Reaching a chosen ionisation energy in CrCl3 (single layer) by adjusting biaxial strain in its plane

At which biaxial strain in its plane does the ionisation energy of CrCl3 (single layer) reach 8.171 eV, within 0.009 eV? To answer this, calculations with HSE06 in Quantum ESPRESSO are run at several settings. It should be kept in mind that the geometries come from a prior relaxation with PBEsol. For this question we are restricted to runs at -1.5, 0, +1.5 and +3 %.

The search opens with a run at 0 %, and the result is 8.230 eV.

The value so far lies above the target. Since one run cannot show the direction to go, we try -1.5 % next and obtain 8.170 eV.

Since this is within the tolerance, no further runs are needed, and the search ends after two runs.

An interpolation between the runs places the setting for exactly 8.171 eV at about -1.48 %.